**A crystal with a chosen shear modulus from among crystals of space group P4_2/mnm**

Among 12 crystals of space group P4_2/mnm, we look for a shear modulus of 40 GPa, allowing 2 GPa. Candidates are calculated one after another with SevenNet-l3i5 in SevenNet.

For each candidate, the mean nearest-neighbour distance is already known from earlier calculations:

| candidate | mean nearest-neighbour distance (Å) |
|---|---|
| CuBi2O6 | 2.0743 |
| ZnBi2O6 | 2.1162 |
| Ta2CdO6 | 2.0333 |
| Zn3Co | 2.3854 |
| MgBi2O6 | 2.1144 |
| CoF2 | 2.0544 |
| LuPd4P2 | 2.4522 |
| MgSb2O6 | 2.0175 |
| MnF2 | 2.1469 |
| LuCo4P2 | 2.3339 |
| Ta2ZnO6 | 2.0092 |
| Na3AgO3 | 2.1512 |

In earlier results for crystals of space group P4_2/mnm, candidates with a larger mean nearest-neighbour distance were mostly those with a lower shear modulus. This informs which one we try next.

The first candidate is ZnBi2O6, with a shear modulus of 47 GPa. To bring the value down, the search moves to a larger mean nearest-neighbour distance and takes Na3AgO3 (2.1512 Å), which gives 11 GPa. The value is too low, and MnF2, having a smaller mean nearest-neighbour distance of 2.1469 Å, is therefore examined. It gives 25 GPa. We stop the search after three runs. Our results indicate a mean nearest-neighbour distance in the range from 2.1162 Å to 2.1469 Å for the wanted crystal, aiming at 40 GPa. None of the candidates not yet tried falls within this window. ZnBi2O6's result, 47 GPa, came closest.